Target: mean nearest-neighbour distance equal to 2.442 Å within 0.030 Å, among 12 crystals that contain germanium. Method LDA, code GPAW, one candidate per run. Known beforehand for each candidate is its mean atomic mass:

```
candidate     structure  mean atomic mass (u)
Ge3Sn5            P-43m                101.43
SrAlGeH            P3m1                 47.06
TiGeO3             Amm2                 33.70
Si2Ge              Imm2                 42.93
VRuGe2          Heusler                 74.32
Pd2Pt2Si3Ge          Pm                 94.99
Zn3SiGe2C3S3       P31m                 41.81
GePb2C           Pmn2_1                124.76
Si2Ge3Sn          I-4m2                 65.46
HfGe2SnO8          Cmm2                 47.54
HfGeSn2O8          Cmm2                 51.38
Ti2GeO6            C222                 29.37
```

The choice is guided by earlier results for crystals that contain germanium, where a higher mean atomic mass mostly came with a larger mean nearest-neighbour distance. The calculated mean nearest-neighbour distance of HfGe2SnO8, the first candidate, is 1.918 Å. Too low, so next a crystal with a higher mean atomic mass: Ge3Sn5 (101.43 u), which gives 2.651 Å. A linear estimate through the last two runs gives about 86.06 u in mean atomic mass. The closest candidate not yet run is Pd2Pt2Si3Ge, at 94.99 u. It gives 2.417 Å. This crystal meets the target within the tolerance. Total: three runs.